### Screening crystals of space group C222_1 for a target band gap

This search looked for a crystal among 12 crystals of space group C222_1 whose band gap was 2.4 eV to within 0.2 eV. Each candidate was calculated separately with HSE06@PBE in GPAW 26.7.0. These calculations started from structures that had already been relaxed with PBEsol. For each candidate, the mean atomic mass was known beforehand:

<table>
<tr><th>candidate</th><th>mean atomic mass (u)</th></tr>
<tr><td>Ga2InAs3</td><td>79.84</td></tr>
<tr><td>ZnCdHgSe3</td><td>102.55</td></tr>
<tr><td>GaPO4</td><td>27.45</td></tr>
<tr><td>Na2ZnPbO4</td><td>47.82</td></tr>
<tr><td>NaLiAl2O4</td><td>18.49</td></tr>
<tr><td>GeO2</td><td>34.88</td></tr>
<tr><td>Y3TaO7</td><td>50.88</td></tr>
<tr><td>Na2ZnGeO4</td><td>31.00</td></tr>
<tr><td>MgZn2S3</td><td>41.87</td></tr>
<tr><td>AlGaInAs3</td><td>72.72</td></tr>
<tr><td>SnO2</td><td>50.24</td></tr>
<tr><td>NaLiIn2Se4</td><td>71.93</td></tr>
</table>

For crystals of space group C222_1, earlier results indicated that band gap mostly fell as mean atomic mass rose, with a higher mean atomic mass giving a smaller band gap. Candidates were chosen accordingly. For the first candidate, Ga2InAs3, the calculated band gap was 0.8 eV. The value was too low. The search moved to a lower mean atomic mass with Y3TaO7 (50.88 u), which gave 5.5 eV. The last two results, joined by a straight line, suggested a mean atomic mass of about 69.98 u. The next run was therefore for NaLiIn2Se4, at 71.93 u, and gave 2.3 eV. This crystal was within the tolerance of the target, and the search ended after three runs.